Among 10 crystals that contain cadmium, which reaches an effective hole mass of 0.19 mₑ to within 0.04 mₑ? VASP 6.6.1 calculations with PBEsol, one candidate at a time, will tell.

The candidates and their band gaps, as obtained in earlier calculations:

| candidate | structure | band gap (eV) |
|---|---|---|
| ZnCd5SeS5 | Cm | 1.0 |
| Na2Cd3Se2S2 | Cmm2 | 1.0 |
| Zn2Cd9HgS12 | Cm | 1.0 |
| Cd5TeSe4 | I-4m2 | 0.4 |
| GaCd2AgTe4 | I-42m | 0.4 |
| Mg3CdO4 | P3m1 | 1.2 |
| Ca2Mg3CdSb4 | Cm | 0.6 |
| Mg3Zn3Cd2Se8 | Cmm2 | 1.4 |
| ZnCd3Te4 | P3m1 | 0.7 |
| Mg2Cd2SiGeO8 | Imm2 | 1.7 |

Guide for the choice: in earlier results for crystals that contain cadmium, the effective hole mass was mostly larger where the band gap was larger.

Zn2Cd9HgS12 comes first and gives 0.31 mₑ. The value exceeds the target, so the next candidate has a smaller band gap. ZnCd3Te4, at 0.7 eV, gives 0.17 mₑ. This crystal is the one sought, and the search ends here.